This search goes through 15 crystals of space group P321 to find a formation energy of -0.96 eV/atom, within 0.08 eV/atom. We calculate the formation energy with MACE-MPA-0 in MACE for one crystal at a time.

The following table collects the mean nearest-neighbour distance of the candidates, as earlier calculations give it.

| candidate | mean nearest-neighbour distance (Å) |
|---|---|
| SiCO4 | 1.484 |
| Ta5W5N12 | 2.083 |
| CaCO3 | 1.516 |
| SiGeO4 | 1.675 |
| SnSiO4 | 1.758 |
| Si2GeSnO8 | 1.690 |
| HfSiO4 | 1.761 |
| Ta5NbFe2S12 | 2.371 |
| TaNbN2 | 2.069 |
| Ba3Zn3P2TeO14 | 1.864 |
| TiNbN2 | 2.046 |
| Zr3Hf3O2 | 2.257 |
| GeSnO4 | 1.834 |
| Si3GeO8 | 1.633 |
| NbMoN2 | 2.038 |

Earlier results for crystals of space group P321 show that those with a larger mean nearest-neighbour distance mostly have a higher formation energy, and this guides the choice of the next candidate. The first candidate, SiCO4, gives -1.79 eV/atom. A larger mean nearest-neighbour distance should raise the value, so we try SnSiO4 (1.758 Å) and find -2.19 eV/atom. SnSiO4 does not follow the rule of thumb: its result lies further from the target, so more than the mean nearest-neighbour distance matters. A larger mean nearest-neighbour distance should raise the value, so we try Zr3Hf3O2 (2.257 Å) and find -1.44 eV/atom. Since the value is too low, we choose Ta5NbFe2S12, with a larger mean nearest-neighbour distance of 2.371 Å. The calculation gives -1.01 eV/atom. That matches the target of -0.96 eV/atom, and the search stops after four runs.